Goal for Ag3AsS3 (R3c): find the strain along [0001] under uniaxial stress at which its band gap reaches 0.736 eV, within 0.004 eV. We calculate this with LDA in CP2K 2026.2. The crystal structures were relaxed beforehand with PBEsol. The available settings are limited to -3, -1.5, 0, +1.5 and +3 %, and the answer must be sought among these.

Starting point 0 %, result 0.754 eV.

That is too high, and one run doesn't show which way to go, so we tried +3 % next. It gives 0.706 eV.

From a straight line through the two latest results, the target should be near +1.1 %. At +1.5 %, the closest option, the result is 0.733 eV.

Close enough to 0.736 eV, so we're done.

For the record, every run described so far is listed below in the order it was done.

| strain (%) | band gap (eV) |
|---|---|
| 0 | 0.754 |
| 3 | 0.706 |
| 1.5 | 0.733 |